I tried to determine the biaxial strain in its plane at which Sn2SeS (single layer) reaches an electron affinity of 3.423 eV, allowing a deviation of 0.004 eV. All runs were done with PBEsol in GPAW 26.7.0. My calculations are limited to the settings 0, +0.75, +1.5 and +2.25 %.

The first calculation was at 0 %, and the result was 3.412 eV. Since I had started at one end of the range and the result was too low, I could only move in one direction. I chose +0.75 % next, and it gave 3.421 eV. The result is within the tolerance, which ended the search after two runs.